Here the question is which of 9 sheets that contain cadmium gives an ionisation energy of 7.134 eV. A deviation of 0.060 eV is allowed. The ionisation energy is calculated candidate by candidate, using LDA in CP2K.

We start from known values. Earlier calculations give the band gap of all candidates, listed here.

```
candidate	form	band gap (eV)
CdMoSeO6	single layer	3.119
CdBiClO2	2 layers	2.953
CdCl2	2 layers	3.552
CdF2	single layer	3.675
ZnCdBr2Cl2	2 layers	3.201
CdBr2	parallel, Br over Cd	2.961
ZnCdBr4	single layer	3.404
MgCdCl4	2 layers	3.995
CdI2	2 layers	2.255
```

Earlier results for sheets that contain cadmium show a trend. Those with a larger band gap mostly have a higher ionisation energy. This guides the choice.

Start with CdCl2. The calculation gives 8.114 eV. The value is too high. The next crystal, CdBr2, has a smaller band gap: 2.961 eV. It gives 7.399 eV. That is too high. So the next crystal should have a smaller band gap. The choice is CdBiClO2, with a band gap of 2.953 eV. It gives 7.149 eV. The value lies within the tolerance. The crystal we wanted has been found.